Here the question is which of 13 crystals that contain oxygen reaches a minimum direct gap of 3.5 eV, give or take 0.2 eV. The minimum direct gap is computed for one candidate at a time, with PBE+D3(BJ) in VASP 6.6.1. The atomic positions and cell shapes had already been relaxed with PBE, not with the method used for these calculations. The mean atomic mass of each candidate is already known and is listed below.

| candidate | structure | mean atomic mass (u) |
|---|---|---|
| SiGeO4 | P2_1 | 27 |
| SrLi8CdB4O12 | P2/m | 19 |
| SnSiO4 | Pmn2_1 | 35 |
| SbPO5 | Cc | 33 |
| SnO2 | rutile | 50 |
| Na2SrSnO4 | P-6m2 | 40 |
| SiGeO4 | P2_1/c | 27 |
| RbPH2O4 | Fdd2 | 23 |
| AlInO3 | R-3c | 38 |
| Cu7AgO4 | C2/m | 51 |
| SiCO4 | C222_1 | 17 |
| CsNa2BO3 | Pmmn | 34 |
| MgZn3O4 | Amm2 | 36 |

We can use a trend from earlier results for crystals that contain oxygen: those with a higher mean atomic mass mostly show a smaller minimum direct gap.

1. We start with SiCO4, which gives 6.3 eV.
2. Because the last result is too high, the next choice is CsNa2BO3, a crystal with a higher mean atomic mass (34 u). It gives 3.4 eV.

That is within the tolerance, so the search ends with this crystal.